### Looking through crystals that contain aluminium for the right band gap

We have 10 crystals that contain aluminium and want one whose band gap is 1.8 eV, give or take 0.1 eV. The band gap is calculated with r2SCAN in GPAW 26.7.0, one candidate at a time.

Here is the mean nearest-neighbour distance of every candidate, as found in earlier calculations.

```
candidate,mean nearest-neighbour distance (Å)
Sc2AlInN4 (I-4m2),2.135
Al6CuIr (P-6m2),2.492
Ti3AlSi (Pm-3m),2.479
AlB3N4 (P-4m2),1.625
LuScAl2S6 (P2_1/c),2.360
Al3Ni2Ru (Cmmm),2.485
Al2Ga2SbAs2P (Cm),2.443
Al3Sb2As (I-4m2),2.582
AlSb (Cmcm),2.738
Al3AsP2 (Imm2),2.386
```

Earlier results for crystals that contain aluminium show that those with a larger mean nearest-neighbour distance mostly have a smaller band gap. We use this to guide the choice. We began with AlSb, whose band gap comes out at 0.0 eV. Too low. Going to a smaller mean nearest-neighbour distance, we tried LuScAl2S6 (2.360 Å) and got 1.2 eV. A linear estimate from the last two results points to a mean nearest-neighbour distance near 2.171 Å. The nearest remaining candidate is Sc2AlInN4 (2.135 Å), which gives 1.8 eV. This is the one we were looking for, found after three runs.